The uniaxial stress of HfTa2MoC4 (R3m) and the strain along [1-100] under uniaxial stress needed to reach a given value

Using r2SCAN in VASP, we search for the strain along [1-100] under uniaxial stress at which the uniaxial stress of HfTa2MoC4 (R3m) equals −16.59 GPa to within 1.00 GPa. We should keep in mind that runs are possible only at -3, -1.5, +1.5 and +3 %.

The search opens with a run at +3 %, which gives 13.96 GPa. To correct a value that is too high, we use the fact that more stretching needs more tensile stress. It points to +1.5 % as the next setting, for which we find 7.23 GPa. If we draw a straight line through the last two results, it meets the target at roughly −3.8 %. We therefore run at −3 %, the closest setting available, and obtain −15.90 GPa. Since this is within the tolerance of the target, the search ends at this point.

The following table brings together the runs from the preceding discussion, arranged in the order in which they were done.

```
strain (%)	uniaxial stress (GPa)
3	13.96
1.5	7.23
-3	-15.90
```